I now ask what strain along a shortest lattice vector under uniaxial stress brings the mean nearest-neighbour distance of HfSnS4 (single layer) to 2.5437 Å, allowing a tolerance of 0.0020 Å. To find out, I carried out a series of PBEsol calculations in Quantum ESPRESSO. Calculations are available only at the following settings: 0, +1.5, +3 and +4.5 %.

The first run, at +1.5 %, gives 2.5497 Å.

The value so far is too high. Since stretching a crystal usually moves its atoms apart, I move to 0 %, which gives 2.5385 Å.

The closest I can get is 0 %, which gives 2.5385 Å. The target of 2.5437 Å lies between the results for 0 % and +1.5 %, neighbouring settings with no other available setting between them, and neither is within the tolerance. Joining the two results by a straight line, I find the target at about +0.7 %.